Question: what biaxial strain in the (0001) plane gives Al2SbP (R3m) a density of 3.461 g/cm³, within 0.009 g/cm³? Runs at several settings with r2SCAN in VASP answer it. The available settings are -1.2, 0, +1.2 and +2.4 %. Runs at other values are not possible.

A first calculation at +2.4 % gives 3.343 g/cm³.

So far the result is too low. From physics we know that stretching a crystal usually lowers its density. Following that, the next run is at 0 %, which gives 3.467 g/cm³.

The run at 0 % gives 3.467 g/cm³, close enough to 3.461 g/cm³. The search is finished after two runs.

Exactly 3.461 g/cm³ would correspond to about +0.12 %, interpolated between the runs.